The aim is the pressure at which ScGaIn2N4 (P3m1) has a minimum direct gap of 1.038 eV (tolerance 0.010 eV). Runs were done with PBE in VASP 6.6.1. There are no runs outside 0, 2.5, 5, 7.5 and 10 GPa, so intermediate settings cannot be checked.

At 7.5 GPa the result is 0.998 eV.

The value is below target. To find the direction, a second run at 5 GPa gives 0.948 eV.

From a linear estimate the target lies at about 9.5 GPa, so next is 10 GPa, the closest available. It gives 1.044 eV.

The target was 1.038 eV, and this result is within the tolerance, which ends the search.